At which biaxial strain in the (001) plane does the density of Y2Sc3InN6 (Cm) reach 5.541 g/cm³, within 0.020 g/cm³? Runs with SevenNet-0 in SevenNet 0.13.0 answer this. The choice is limited to -3.6, -2.4, -1.2 and 0 %, since calculations are possible at these settings and at no others.

First, -2.4 %: the run gives 5.668 g/cm³. It is known that stretching a crystal usually lowers its density. Because the current value is too high, the next run used -1.2 % and obtained 5.582 g/cm³.

Right direction, too small a step. The next run, at 0 %, gives 5.498 g/cm³. No available setting meets the tolerance. The target of 5.541 g/cm³ falls between the results of the adjacent settings -1.2 % and 0 %, with -1.2 % the closer at 5.582 g/cm³. By linear interpolation the target would be reached at about -0.6 %.

The table below lists every run described above, in the order in which they were made.

```
strain (%)  density (g/cm³)
-2.4                  5.668
-1.2                  5.582
0                     5.498
```